This memo reports a search for the biaxial strain in the (11-20) plane at which SiC (wurtzite) has an in-plane stress of 7.815 GPa, to within 1.000 GPa. All runs use PBEsol in GPAW 26.7.0. Runs are available only at -2, -1, +1 and +2 %.

A first calculation at +2 % returns 10.478 GPa. So far the value is too high, and more stretching needs more tensile stress. On that basis -1 % is next. Outcome: -5.659 GPa.

With the target bracketed by -1 % and +2 %, +1 % was chosen next and gives 5.392 GPa. Since the results for +1 % and +2 % enclose the target of 7.815 GPa and both lie outside the tolerance, no available setting works. Of the two, +1 % is closer, giving 5.392 GPa. A straight line between them meets the target near +1.5 %.

For reference, the runs are tabulated here in the sequence in which they were carried out.

```json
[
  {"strain (%)": 2, "in-plane stress (GPa)": 10.478},
  {"strain (%)": -1, "in-plane stress (GPa)": -5.659},
  {"strain (%)": 1, "in-plane stress (GPa)": 5.392}
]
```